Calculations with CHGNet 0.3.0 in the chgnet package were made, one candidate at a time, to find which of 9 crystals of space group R-3c that contain oxygen had a density of 6.12 g/cm³ within 0.09 g/cm³. The candidates, with their mean atomic mass as already known:

\begin{tabular}{lr}
\hline
candidate & mean atomic mass (u) \\
\hline
SO3 & 20 \\
In2O3 & 56 \\
LaMnO3 & 48 \\
Sr3LiRuO6 & 42 \\
LaAlO3 & 43 \\
FeBO3 & 23 \\
LaFeO3 & 49 \\
ZnCO3 & 25 \\
Al2O3 & 20 \\
\hline
\end{tabular}

For crystals of space group R-3c that contain oxygen, a higher mean atomic mass had mostly gone with a higher density in earlier results, and this was used to decide which candidate to try.

The search began with Al2O3, which gave 3.86 g/cm³.

The result was too low. Next came LaAlO3, with a higher mean atomic mass of 43 u, which gave 6.38 g/cm³.

By a straight line through the last two points, the target lay at a mean atomic mass of about 41 u. Among the remaining candidates Sr3LiRuO6 was nearest (42 u) and gave 5.05 g/cm³.

Across three runs, the best result was 6.38 g/cm³, obtained for LaAlO3. The results and the rule guiding the search indicated that the wanted crystal should have a mean atomic mass between 42 u and 43 u. Since no untried candidate lay in that range, the search was ended there.